# Searching crystals with the hcp structure for a target maximum zone-centre phonon frequency without LO shift

The aim is to find, among 11 crystals with the hcp structure, one whose maximum zone-centre phonon frequency without LO shift is 66.25 cm⁻¹ to within 5.00 cm⁻¹. Each candidate is calculated in turn with MACE-MPA-0, using MACE 0.3.16. We already have the volume per atom for all candidates from earlier calculations. Here they are:

```
candidate  volume per atom (Å³)
Yb                       40.332
Er                       30.547
Ta                       18.561
Ir                       14.444
Mn                       10.996
Au                       18.092
Fe                       10.058
Re                       15.184
V                        13.642
Na                       36.466
Pd                       15.614
```

Past results for crystals with the hcp structure point the way: a larger volume per atom has mostly come with a lower maximum zone-centre phonon frequency without LO shift, and the choice follows from that. We start with Ta, which gives a maximum zone-centre phonon frequency without LO shift of 122.24 cm⁻¹. The value lies above the target, and Er, whose volume per atom of 30.547 Å³ is larger, is tried next. The result is 68.38 cm⁻¹. That fits the target of 66.25 cm⁻¹, so this crystal is the answer.